Selecting a crystal from crystals that contain selenium by its quasiparticle mass enhancement

Here 13 crystals that contain selenium are screened for a quasiparticle mass enhancement of 1.15, within 0.02. The quasiparticle mass enhancement of each candidate is computed separately with PBEsol+DMFT in w2dynamics. The structures were not relaxed at the level used here. They were relaxed beforehand with r2SCAN. The DMFT results are for the paramagnetic state at 600 K.

The candidates are listed below together with their maximum instantaneous d-shell moment. Each value is taken from earlier calculations.

| candidate | structure | max. instantaneous moment of a d shell (μB) |
|---|---|---|
| NbSe | NiAs type | 1.729 |
| PdTeSe | P3m1 | 0.873 |
| VSe | WC type | 2.045 |
| Zr2V2SeS7 | Cm | 1.930 |
| BaTiSe3 | cubic perovskite | 1.486 |
| RuSe4 | C2/m | 1.373 |
| Ti5Se4 | I4/m | 1.651 |
| TiSe2 | P4_2/mnm | 1.499 |
| TiSe2 | rutile | 1.498 |
| PdPt3Te5Se3 | R3 | 0.804 |
| RuSe2 | rutile | 1.466 |
| BaPdSe3 | P6_3/mmc | 0.881 |
| Nb2Se5 | C2/m | 1.687 |

Within crystals that contain selenium, earlier results show a trend. Those whose maximum instantaneous d-shell moment is larger mostly have a quasiparticle mass enhancement that is larger. This trend guides which candidate is taken next.

1. The first candidate is Nb2Se5. Its quasiparticle mass enhancement comes out as 1.05.
2. A result that is too low calls for a larger maximum instantaneous d-shell moment. The candidate Zr2V2SeS7 has 1.930 μB. It yields 1.91.
3. A straight line through the last two results puts the target at a maximum instantaneous d-shell moment of about 1.715 μB. Of the crystals left, NbSe comes nearest (1.729 μB) and gives 1.15.

The result meets the target of 1.15 within the tolerance. This crystal is the one sought, and the search ends after three runs.